# Finding the strain along [110] under uniaxial stress that gives LaRhAs (I4_1md) the wanted density

Using PBEsol in VASP 6.6.1, we look for the strain along [110] under uniaxial stress at which LaRhAs (I4_1md) reaches a density of 8.158 g/cm³, allowing 0.007 g/cm³ either way. Only a fixed set of settings is available for runs, namely -1.5, 0, +1.5 and +3 %.

Our first run is at 0 %, with a result of 8.200 g/cm³. Given that stretching a crystal usually lowers its density, and with the last value too high, the search moves on to +3 %. That run gives 8.111 g/cm³. The last two runs, joined by a straight line, point to about +1.4 %. So we take +1.5 %, the closest available setting, which gives 8.155 g/cm³. This falls inside the tolerance, so the search is finished.